### Pressure and the band gap of CdTe (zinc blende)

This search looked for the pressure that brought the band gap of CdTe (zinc blende) to 0.85 eV, within 0.03 eV, using LDA calculations in PySCF. Relaxed structures were taken from prior PBEsol calculations. The calculations could be set up only at the following settings: 0, 1, 2 and 4 GPa.

The starting point was 0 GPa, where the value came out as 0.61 eV. Starting from an extreme setting gave a value that was too low. With every remaining setting on one side, 2 GPa was tried next, and the result was 0.77 eV. The direction was right, but the target was not yet reached, so 4 GPa came next and gave 0.90 eV. The search ended without a match. Settings 2 GPa and 4 GPa are neighbours, and their results bracketed 0.85 eV, yet both fell outside the tolerance. 4 GPa came closest at 0.90 eV, and linear interpolation placed the target near 3.2 GPa.